At which biaxial strain in the (001) plane does HfCoWSi2 (I-4m2) have a density of states near the Fermi level of 1.00 states/eV per atom, within 0.01 states/eV per atom? To be answered by PBEsol calculations in GPAW. Runs are available only at -1.5, 0, +1.5 and +3 %.

First run at −1.5 % gives 0.80 states/eV per atom. Result of the first run is below the target. That run already sat at the limit of the range, so the search can only move one way. +1.5 % gives 0.92 states/eV per atom. A line through the last two results gives about +3.5 %. Nearest setting is +3 %, result 1.00 states/eV per atom. The result is close enough to 1.00 states/eV per atom. Search ends.

The runs so far are listed below in chronological order.

```json
[
  {"strain (%)": -1.5, "DOS within 0.2 eV of the Fermi level (states/eV per atom)": 0.80},
  {"strain (%)": 1.5, "DOS within 0.2 eV of the Fermi level (states/eV per atom)": 0.92},
  {"strain (%)": 3, "DOS within 0.2 eV of the Fermi level (states/eV per atom)": 1.00}
]
```